Which of 9 crystals that contain silicon has a maximum zone-centre phonon frequency without LO shift of 352.1 cm⁻¹, within 20.0 cm⁻¹? The maximum zone-centre phonon frequency without LO shift is calculated with PBE in VASP, one candidate at a time.

Each candidate's mean atomic mass is known from the start and appears in the following table.

```
candidate   structure  mean atomic mass (u)
ZrTaSi2          R-3m                 82.09
ZrHfSi2O8         I-4                 37.82
ZrCoSi2        P4/mmm                 51.58
Si3Ge3N8           R3                 29.59
BeSiN2          I-42d                 16.28
W2MoSi6          C2/m                 70.24
SiGe            P-3m1                 50.36
Si2Ge3SnN8         Pm                 36.06
Si2Ge3Sn3        P3m1                 78.77
```

Earlier data on crystals that contain silicon show a tendency that helps here. Those with a higher mean atomic mass mostly have a lower maximum zone-centre phonon frequency without LO shift, and the next candidate is chosen accordingly.

We begin with SiGe. Its maximum zone-centre phonon frequency without LO shift comes out as 466.1 cm⁻¹. That is too high, so the next candidate has a higher mean atomic mass: ZrCoSi2, with 51.58 u. It gives 376.0 cm⁻¹. Since the result lies above the target, we turn to a crystal with a higher mean atomic mass. This is W2MoSi6, at 70.24 u, and it gives 432.7 cm⁻¹. Contrary to the rule of thumb, W2MoSi6 takes the value further from the target. Clearly the mean atomic mass is not the only factor, and we go on. Since the result lies above the target, we turn to a crystal with a higher mean atomic mass. This is Si2Ge3Sn3, at 78.77 u, and it gives 363.9 cm⁻¹. This is close enough to 352.1 cm⁻¹, so this crystal is the answer to the search.